# AlN (wurtzite): finding the biaxial strain in the (0001) plane that gives the wanted density

This report tracks a search: we vary the biaxial strain in the (0001) plane for AlN (wurtzite) until its density reaches 3.200 g/cm³ within 0.008 g/cm³, calculating with PBEsol in VASP. We restrict the search to -1.2, 0, +1.2 and +2.4 %, since the setup allows runs at these settings only.

The first run, at +2.4 %, gives 3.152 g/cm³. The last run leaves the value too low. It is known that stretching a crystal usually lowers its density. Accordingly, the next run takes 0 %, giving 3.253 g/cm³. The last two runs define a straight line that meets the target at roughly +1.3 %. We take +1.2 %, the nearest available setting, and obtain 3.201 g/cm³. The result matches 3.200 g/cm³ within the tolerance, and the search stops after three runs.